The target is a work function of 4.1 eV, within 0.1 eV, among 13 films that contain germanium. Each candidate is calculated in turn with PBE, using GPAW. The table lists the mean nearest-neighbour distance for each candidate, known from earlier calculations.

| candidate | crystal structure | film | mean nearest-neighbour distance (Å) |
|---|---|---|---|
| CaBe2Ge2(100) | P4/nmm | 4.0 Å | 2.4063 |
| WMoSi2Ge2(110) | C2/m | 6.1 Å | 2.5749 |
| BeGeAs2(11-20) | R3m | 5.8 Å | 2.2970 |
| Pd2SiGe(100) | Pmn2_1 | 7.0 Å | 2.4355 |
| RhGe(001) | Pnma | 6.5 Å | 2.4609 |
| MoGe2(010) | Pnma | 3.5 Å | 2.5400 |
| W3Si5Ge(010) | Fmm2 | 20.7 Å | 2.5758 |
| CoPtSiGe(100) | P2_1 | 4.8 Å | 2.3852 |
| Sr2Ge(110) | Pnma | 6.6 Å | 3.0718 |
| TiGe2(010) | Fddd | 13.0 Å | 2.6263 |
| GeC(11-20) | R-3m | 6.5 Å | 1.7224 |
| TaSiGe(0001) | P3_212 | 11.2 Å | 2.5997 |
| NiPtSiGe(010) | Pmc2_1 | 6.0 Å | 2.3532 |

Among films that contain germanium, a larger mean nearest-neighbour distance has mostly gone with a smaller work function in earlier results, and the search uses this to choose.

For RhGe(001), the first candidate, the calculation gives 4.6 eV. Too high a value calls for a larger mean nearest-neighbour distance. The candidate TiGe2(010), with 2.6263 Å, is calculated next and gives 4.5 eV. Since the result exceeds the target, Sr2Ge(110) follows, its mean nearest-neighbour distance being larger at 3.0718 Å. The result is 2.8 eV. Search outcome: based on the results so far and the rule that guided the search, the wanted crystal should have a mean nearest-neighbour distance between 2.6263 Å and 3.0718 Å. None of the untried candidates falls in that range. The closest result was that of TiGe2(010), at 4.5 eV.